In this example we had 11 crystals that contain tin and wanted to find one with a minimum direct gap of 1.4 eV, within 0.1 eV. We calculated the minimum direct gap with PBE in PySCF, one candidate at a time. All structures had been relaxed with PBE+D3(BJ) before we ran the calculations described here.

To guide the search, we used the mean atomic mass, which was already known for all candidates. The table below gives it.

| candidate | structure | mean atomic mass (u) |
|---|---|---|
| GeSn3SeS7 | P3m1 | 61.0 |
| HfGeSn3Se5S5 | P3m1 | 77.5 |
| HfSn3SeS7 | P3m1 | 69.8 |
| SnSeS | P6_3mc | 76.6 |
| PtSnS4 | P2/m | 73.7 |
| SnS2 | P6_3mc | 60.9 |
| SnSeS | P3m1 | 76.6 |
| HfSnSe3S | P3m1 | 94.4 |
| ZrHfSn3Se5S5 | P3m1 | 78.7 |
| ZrSn3SeS7 | P3m1 | 62.6 |
| MoSnTeO8 | P3m1 | 42.8 |

Among crystals that contain tin, a higher mean atomic mass had mostly gone together with a smaller minimum direct gap in earlier results. This pattern helped us decide which candidate to try. The search started with SnSeS (P6_3mc). The calculation gave 0.9 eV. The last value was too low, so we looked for a lower mean atomic mass. With 60.9 u, SnS2 fit, and it gave 1.4 eV. Since this matched the target of 1.4 eV closely enough, we had found the crystal we wanted.